Calculations with PET-OMat-S, carried out in UPET 0.3.1, are used to find the biaxial strain in the (0001) plane at which Ga5As4P (R3m) has a volume per atom of 23.38 Å³, to within 0.03 Å³. At settings other than 0, +0.5, +1 and +1.5 %, no runs could be done.

A first run is made at 0 %. It gives 23.21 Å³.

The current result is too low, and stretching a crystal usually gives it more volume. This fixes the side on which the next setting is chosen. At +0.5 % the calculation gives 23.39 Å³.

This lies within the tolerance, and the search ends after two runs.